A target formation energy among crystals that contain cadmium

A formation energy of -0.48 eV/atom, within 0.05 eV/atom, is wanted from one of 9 crystals that contain cadmium. Calculations with MACE-MPA-0 in MACE 0.3.16 test the candidates one after another.

The volume per atom of every candidate is known from earlier calculations. The table lists them.

```json
[
  {"candidate": "Zn2Cd2HgS5 (R3m)", "volume per atom (Å³)": 23.95},
  {"candidate": "MgZn3Cd2O6 (P1)", "volume per atom (Å³)": 13.78},
  {"candidate": "Zn2CdGeO4 (Pm)", "volume per atom (Å³)": 13.63},
  {"candidate": "Mg2ZnCd3O6 (C2/m)", "volume per atom (Å³)": 11.67},
  {"candidate": "Mg2ZnCdCu2O6 (Cm)", "volume per atom (Å³)": 12.83},
  {"candidate": "Cd5Te4Se (I-4m2)", "volume per atom (Å³)": 35.41},
  {"candidate": "GaInCdO4 (Imma)", "volume per atom (Å³)": 13.13},
  {"candidate": "CdPbTe2 (I4/mcm)", "volume per atom (Å³)": 31.14},
  {"candidate": "Cd4SnS5 (R-3m)", "volume per atom (Å³)": 21.63}
]
```

In crystals that contain cadmium, a larger volume per atom tends to come with a higher formation energy. Earlier results show this, and it steers the next pick. We start with GaInCdO4, which gives -1.68 eV/atom. The value is too low. Next comes Cd5Te4Se, whose volume per atom is larger, at 35.41 Å³. It gives -0.51 eV/atom. This crystal fits. No further candidate is needed.